Finding the biaxial strain in the (0001) plane that gives Cd3TeSe2 (P3m1) a target mean nearest-neighbour distance

At what biaxial strain in the (0001) plane does Cd3TeSe2 (P3m1) reach a mean nearest-neighbour distance of 2.6709 Å, to within 0.0009 Å? Calculations with PBEsol in the unnamed code can settle this. For this one, runs can be done at 0, +1, +2 and +3 % and nowhere in between.

The run at 0 % is the starting point, and it yields 2.6592 Å. The value so far is too low. Since stretching a crystal usually moves its atoms apart, the next setting to try is +2 %, and that gives 2.6711 Å. The result is within the tolerance around the target, which ends the search after two runs.